Selection by refractive index among crystals of three elements

Among 12 crystals of three elements, a crystal with a refractive index of 1.71 is sought, within a tolerance of 0.06. Each candidate is calculated in turn, with PBE+D3(BJ) in VASP 6.6.1. From previous calculations, the following values of the band gap are known for the candidates.

| candidate | band gap (eV) |
|---|---|
| SnPb3I8 (P-3m1) | 2.0 |
| Be2IBr3 (Cm) | 4.9 |
| AlOF (Pmmn) | 5.6 |
| Be2Br3Cl (Cm) | 5.5 |
| W2TeS3 (Pmc2_1) | 0.8 |
| SbBrO (P4/nmm) | 1.5 |
| Hf3SeS5 (P3m1) | 0.4 |
| YScO3 (P3m1) | 3.6 |
| AsPI6 (R3) | 1.9 |
| Li2ICl (P4mm) | 4.7 |
| Mg4I7Br (P3m1) | 3.5 |
| TlSbO2 (P4mm) | 1.1 |

For crystals of three elements, previous results indicate that the refractive index is mostly lower when the band gap is larger. This is used to order the candidates. For SbBrO, the first candidate, the calculation gave 2.72. Too high. Following the rule of thumb, Be2IBr3 was chosen next for its larger band gap of 4.9 eV, and it gave 1.81. The straight line through the two latest results met the target at a band gap of about 5.3 eV, and Be2Br3Cl, at 5.5 eV, was the nearest candidate left. It gave 1.73. The result matches the target of 1.71, so this is the crystal that was looked for. The search took three runs.